Setting pressure so that Mg2Cd4Te3Se3 (P3m1) has the wanted volume per atom

Search over pressure for Mg2Cd4Te3Se3 (P3m1): the volume per atom should come to 29.69 Å³ within 0.20 Å³. Calculations: PBEsol, VASP. Only the settings 0, 1.5, 3 and 6 GPa are open for runs.

Starting at 3 GPa, the result is 28.88 Å³.

The value so far is too low. Since pressure lowers the volume per atom, the next setting is 0 GPa, which gives 30.66 Å³.

Drawing a straight line through the last two results gives about 1.6 GPa. 1.5 GPa is the nearest setting and yields 29.70 Å³.

This is within the tolerance, so the search ends.